**Screening point defects in crystals that contain selenium for a target change in volume per atom**

Which of 8 point defects in crystals that contain selenium has a change in volume per atom of −4.118 % within 0.300 % is determined by r2SCAN+D3(BJ) calculations in VASP, one candidate at a time. Earlier calculations provide the distances to the site's neighbours below for the candidates.

| candidate | crystal structure | defect | mean distance to neighbours (Å) |
|---|---|---|---|
| NbWMo2Se8 | Pmm2 | Sb-doped, cell of 24 atoms | 2.83 |
| Hf2TeSe3 | P-3m1 | 25% Nb | 2.69 |
| TaSn2SeS5 | P3m1 | I-doped, cell of 36 atoms | 2.95 |
| Bi4As2Se3 | P-3m1 | Ge-doped, cell of 36 atoms | 2.94 |
| In4Se3S | P3m1 | 16.7% Br | 2.92 |
| TaNbW2Se8 | Pmm2 | Bi-doped, cell of 24 atoms | 3.00 |
| SnSe2 | CdI2 type | 25% V | 2.56 |
| Sn2SeS3 | Cm | 16.7% Cl | 2.78 |

The choice is guided by earlier results for point defects in crystals that contain selenium: where the distance to the site's neighbours is larger, the change in volume per atom is mostly larger as well.

The change in volume per atom of I-doped TaSn2SeS5, the first candidate, comes out as 3.154 %. Too high, so we move to a smaller distance to the site's neighbours: Hf2TeSe3 with 25% Nb, with 2.69 Å, gives −3.926 %. With the target of −4.118 % met within tolerance, this crystal ends the search. In total, two runs were made.